Here is how I found the biaxial strain in the (100) plane at which Li2TaNbO6 (C2) has a density of 4.92 g/cm³, to within 0.01 g/cm³. All runs were done with SevenNet-0 in SevenNet. Runs are possible only at -1, 0, +1 and +2 %, so that is the set of settings to choose from.

At 0 %, the first calculation came out at 5.11 g/cm³. The value so far was too high, and since stretching a crystal usually lowers its density, the next setting had to lie on the side that corrects this. I chose +2 %, which gave 4.92 g/cm³. Since this lies within the tolerance, the search was complete after two runs.